The question in this section is which of 12 crystals that contain selenium has a mean nearest-neighbour distance of 2.60 Å, to within 0.01 Å. The mean nearest-neighbour distance was calculated one candidate at a time with WC in GPAW. The mean atomic mass was already available for all the candidates and is listed below.

| candidate | structure | mean atomic mass (u) |
|---|---|---|
| Mg2ZnCdSeS3 | Amm2 | 50 |
| Zn2TeSe | Pmc2_1 | 84 |
| Zn2TeSe | P-6m2 | 84 |
| GaCuSe2 | I-42d | 73 |
| Zn3CdSe3S | R3m | 72 |
| InAgSe2 | P-4m2 | 95 |
| MgCdSeS | P3m1 | 62 |
| Zn2SeS | Pmc2_1 | 60 |
| GaCu2BSe4 | I-4 | 65 |
| GeSe2 | I-42d | 77 |
| Zn3HgSe2S2 | P3m1 | 77 |
| PbSe | rock salt | 143 |

For crystals that contain selenium, earlier results suggest that a higher mean atomic mass usually goes with a larger mean nearest-neighbour distance. This trend helped to decide which candidate to try next. For the first candidate, Zn2TeSe (Pmc2_1), the mean nearest-neighbour distance is 2.49 Å. The value is below the target, so the next candidate has a higher mean atomic mass. This is InAgSe2 (95 u), which gives 2.60 Å. This is within the tolerance, so this crystal is the one that was being looked for.